We want the pressure at which the density of TiNi2WSi4 (P2/m) comes to 7.53 g/cm³, give or take 0.02 g/cm³. Calculations with PET-OMat-S in UPET should tell us. For this study, runs are limited to 0, 2, 4 and 8 GPa, with nothing in between.

We start at 0 GPa and get 7.17 g/cm³. So far the result is too low. We know that pressure raises the density, so that points to 4 GPa as the next setting. It gives 7.35 g/cm³. The straight line through the two most recent runs hits the target around 8.0 GPa. At 8 GPa, the nearest available setting, we get 7.52 g/cm³. Close enough to the target of 7.53 g/cm³, so we are done after three runs.

For reference, here are all the runs described above, in the order they were made:

```
pressure (GPa)  density (g/cm³)
0                          7.17
4                          7.35
8                          7.52
```